Picking from crystals with the rock-salt structure a crystal with the right maximum zone-centre phonon frequency without LO shift

Among 12 crystals with the rock-salt structure, the aim was to find one whose maximum zone-centre phonon frequency without LO shift is 93.3 cm⁻¹, give or take 20.0 cm⁻¹. Each candidate was calculated in turn with PW91, using VASP. The table below gives the volume per atom for each candidate, taken from earlier calculations.

```
candidate,volume per atom (Å³)
SnAs,24.524
TaN,10.842
SnSb,29.726
ScN,11.508
BaS,33.539
InN,13.049
ZrN,12.155
SnP,21.951
PbSe,29.892
TiN,9.594
VN,8.782
NaBr,27.270
```

Past results for crystals with the rock-salt structure show the volume per atom and maximum zone-centre phonon frequency without LO shift moving in opposite directions for the most part, with a larger volume per atom generally meaning a lower maximum zone-centre phonon frequency without LO shift. That shaped the order of the search.

The search began with SnSb, giving 72.2 cm⁻¹. Too low, so I moved to a crystal with a smaller volume per atom, namely SnAs (24.524 Å³), which gave 79.5 cm⁻¹. This crystal fits the target, so no further candidates needed checking.